I searched for the share of Ta replaced by W at which the lattice parameter a of TaB2 (P6/mmm) comes to 3.0036 Å, with a tolerance of 0.0040 Å, running MS-PBEl in VASP 6.6.1. I can only run the calculations at 0, 33.3, 66.7 and 100 %, so the answer has to come from one of those settings.

First I tried 33.3 %. That gives 3.0541 Å. That is too high, and one run doesn't tell me which way to go, so I made a second run at 100 %. It gives 3.0019 Å. That falls inside the tolerance, and the search took two runs in total. I'd expect exactly 3.0036 Å at around 97.8 %, interpolating between the runs.